Aim of this experiment: find the thickness of a film with (010) faces that brings the ionisation energy of GaInAsP (Pm) to 5.411 eV (tolerance 0.007 eV). Method: HSE06@PBE, as implemented in GPAW 26.7.0. The crystal structures had been relaxed with PBEsol before these calculations. Each run must use one of the settings 6.1, 10.2, 14.2 and 18.3 Å. Other settings are not available.

Run 1 is made at 10.2 Å. Result: 5.440 eV.

That is too high. With one run we cannot tell which way to go, so a second run is made at 14.2 Å. It gives 5.407 eV. The target is reached within the tolerance after two runs, and the search is complete.